# Selecting from crystals of space group Imm2 that contain selenium by volume per atom

Which of 12 crystals of space group Imm2 that contain selenium has a volume per atom of 22.28 Å³, within 0.50 Å³? We calculate the volume per atom one candidate at a time with PET-MAD-S 1.6 in UPET. The mean atomic mass is already known for each candidate and is listed below.

| candidate | mean atomic mass (u) |
|---|---|
| SnPb2SeS2 | 113 |
| BiSbTe2Se | 133 |
| GaSbTe2Se | 105 |
| Cu2GeSe2S | 65 |
| Ga2Se3 | 75 |
| Zn2CdSe3 | 80 |
| Hg2SnTeSe2 | 134 |
| SnPb4Te2SeS2 | 135 |
| Be4HgSe4S | 58 |
| Sc8Te3Se5 | 71 |
| Nb2P2SeS | 60 |
| BeCd2SeS2 | 63 |

Since earlier results for crystals of space group Imm2 that contain selenium mostly pair a higher mean atomic mass with a larger volume per atom, we choose candidates accordingly.

Starting with Ga2Se3, we obtain a volume per atom of 25.32 Å³. The result is above the target. Next is Be4HgSe4S, with a lower mean atomic mass of 58 u, giving 18.73 Å³. The last two results point, on a straight line, to a mean atomic mass of about 67 u. The nearest remaining crystal is Cu2GeSe2S, with 65 u, giving 20.49 Å³. Drawing a straight line through the latest two results gives a mean atomic mass of about 72 u. We calculate Sc8Te3Se5 (71 u) and obtain 22.27 Å³. This crystal fits the search, and no further candidates need to be checked.